# Searching among crystals that contain cadmium for a crystal with a prescribed volume per atom

The aim of this numerical experiment is to find, among 9 crystals that contain cadmium, one whose volume per atom is 30.353 Å³ within 0.400 Å³. The volume per atom is calculated with r2SCAN+D3(BJ) in GPAW, one candidate at a time.

Already available for every candidate is the mean atomic mass, listed in the following table.

| candidate | structure | mean atomic mass (u) |
|---|---|---|
| Cd2AsCl | R3m | 83.80 |
| CdPbTe2 | R3m | 143.70 |
| HgCdTe2 | P-4m2 | 142.05 |
| ZnCd2Se3 | P3m1 | 87.85 |
| LiAlCd2Se4 | I-42m | 71.83 |
| AlCd2AgSe4 | I-42m | 84.44 |
| ZnCd3Se2S2 | Cmm2 | 78.08 |
| CdGeBr6 | R3 | 83.06 |
| CdS | wurtzite | 72.23 |

Among crystals that contain cadmium, a higher mean atomic mass has in earlier results mostly gone together with a larger volume per atom. The search uses this to decide which candidate to try.

The first candidate is CdS, for which the volume per atom comes out as 24.970 Å³. The result is below the target, so we continue with ZnCd2Se3, a candidate with a higher mean atomic mass (87.85 u), and obtain 26.195 Å³. By a straight line through the last two results, the target lies near a mean atomic mass of 140.87 u. HgCdTe2 comes closest among the rest (142.05 u) and gives 34.612 Å³. The search ends here without a match. Judging from the results so far and the rule that guided the selection, the sought crystal should have a mean atomic mass between 87.85 u and 142.05 u, yet none of the untried candidates falls within that interval. The closest result was that of ZnCd2Se3, with 26.195 Å³.